Among 14 crystals of space group Pmc2_1 that contain silicon, one with a density of 12.5 g/cm³ within 0.2 g/cm³ is sought. The calculations use r2SCAN in the unnamed plane-wave code, one candidate at a time.

For all candidates the mean atomic mass is known in advance, as the table shows.

```
candidate	mean atomic mass (u)
ScNbSi2	48.5
NiIrSi2	76.8
CoNiSi2	43.4
ZrHfSiC	77.5
PdPtSiGe	100.6
Ta2SiC	100.5
Pd2SiGe	78.4
NiPdSiGe	66.5
CoNiSiGe	54.6
PtIrSi2	110.9
Nb2SiC	56.5
CoPtSi2	77.5
NiPtSi2	77.5
NiPtSiGe	88.6
```

The choice of candidates draws on earlier results for crystals of space group Pmc2_1 that contain silicon, in which those with a higher mean atomic mass mostly show a higher density.

Starting with NiIrSi2, the calculation gives 9.7 g/cm³.

The value lies below the target. A candidate with a higher mean atomic mass is needed. PdPtSiGe, at 100.6 u, gives 10.7 g/cm³.

Too low. Next is PtIrSi2, whose mean atomic mass of 110.9 u is higher, with a result of 12.6 g/cm³.

Being within the tolerance, this crystal concludes the search.